I sought the strain along [0001] under uniaxial stress at which the volume per atom of Mg14AgSb (P-6m2) reaches 22.33 Å³ within 0.01 Å³, using SevenNet-l3i5 calculations in SevenNet. Calculations can be carried out only at the following settings: -2, -1, 0, +1 and +2 %.

I started the search at 0 %, which gave 22.38 Å³. Given that stretching a crystal usually gives it more volume, and that the value so far was too high, the appropriate next setting was -2 %. At this setting I found 22.28 Å³.

A straight line through the last two runs reaches the target at about -1.0 %. The nearest available setting is -1 %, which gave 22.33 Å³. With this value inside the tolerance, I stopped the search after three runs in total.